This entry records the search for a crystal, among 15 crystals that contain tantalum, with an effective electron mass of 2.764 mₑ, within 0.090 mₑ. The effective electron mass is calculated with PBE in VASP, one candidate at a time. The table below shows the band gap of each candidate, as obtained in earlier calculations.

```
candidate  structure  band gap (eV)
Ta3NbO10        Pmm2            1.8
HfTa2ZnO8         P2            3.7
Ca2Ta2O7       Fd-3m            2.3
KYTaBiO6        P4mm            1.8
La2LuTaO7       Cmmm            3.1
Ta2Cu2O7        C2/m            0.9
RbLiTa2O6       Pmm2            2.2
YTi2TaO8       I-4m2            2.7
Ta2O5         I4/mmm            1.7
TaAlO4          Cmmm            1.9
Li2TaOF5        P3_1            4.7
TaNbO5          I4mm            1.3
MgTaNbO6      P4_2nm            2.5
LuScTa2O8        I-4            3.8
TaSbO5          P2/m            0.5
```

The search is guided by earlier results for crystals that contain tantalum: in these, a larger band gap is mostly accompanied by a larger effective electron mass.

1. Ta2O5 is taken as the starting candidate, and its effective electron mass is found to be 0.405 mₑ.
2. Too low. The search turns to La2LuTaO7, whose band gap of 3.1 eV is larger, and finds 0.576 mₑ.
3. With the value too low, Li2TaOF5 is chosen next for its larger band gap of 4.7 eV. The calculation returns 7.569 mₑ.
4. From the last two results, a linear estimate suggests a band gap of about 3.6 eV. The nearest candidate still available is HfTa2ZnO8, with a band gap of 3.7 eV. It returns 1.458 mₑ.
5. A linear estimate from the two most recent results places the target near a band gap of 3.9 eV. The closest remaining candidate is LuScTa2O8 (3.8 eV), which yields 2.721 mₑ.

With this result inside the tolerance, the crystal sought has been found after five runs.